Which of the 13 crystals of space group I-4 has a band gap of 2.9 eV? A result within 0.1 eV is accepted, and the band gap is obtained for each candidate separately from HSE06@PBE calculations in GPAW. Before the values were computed, the structures were relaxed with LDA.

Values of mean atomic mass, already available for all candidates, are listed here.

| candidate | mean atomic mass (u) |
|---|---|
| MgZnCdHgTe4 | 114.14 |
| Hf5SiN8 | 73.76 |
| Zr2SiGeO8 | 34.26 |
| YInAg2Te4 | 116.23 |
| Ga2CdS4 | 54.30 |
| ZnAlBS4 | 33.06 |
| HfGe5N8 | 46.69 |
| Ge5SnN8 | 42.42 |
| Al5As4P | 46.56 |
| NaAg2PS4 | 49.74 |
| Zr5SiN8 | 42.59 |
| Ga5As4P | 67.93 |
| ZnAg2GeS4 | 60.25 |

Earlier results for crystals of space group I-4 show that those with a higher mean atomic mass mostly have a smaller band gap. This is used to guide the choice of the next candidate.

For Zr5SiN8, taken first, the band gap comes out as 2.5 eV. Since the result falls short of the target, the next candidate should have a lower mean atomic mass. Zr2SiGeO8 is chosen (34.26 u), and 6.3 eV is obtained. The linear estimate from the last two results is a mean atomic mass of about 41.71 u. Since Ge5SnN8, at 42.42 u, is the closest candidate remaining, it is calculated next, giving 2.9 eV. Since the target of 2.9 eV is met within the tolerance, this crystal is taken as the answer.